The lattice parameter a of NaBrF (I4/mmm) is to be brought to 3.3160 Å, within 0.0060 Å, by a suitable choice of pressure. The calculations use LDA in VASP 6.6.1. The choice is limited to 0, 1.5, 3 and 4.5 GPa, since these are the only settings at which runs can be made.

The search starts at 0 GPa, with a result of 3.4066 Å. It is known that pressure usually shortens the lattice parameters. As the value obtained so far is too high, the search moves to 1.5 GPa, and the result there is 3.3584 Å. The last two results, joined by a straight line, reach the target at about 2.8 GPa. A run at 3 GPa, the nearest setting, gives 3.3186 Å. This is within the tolerance of the target, so the search ends after three runs.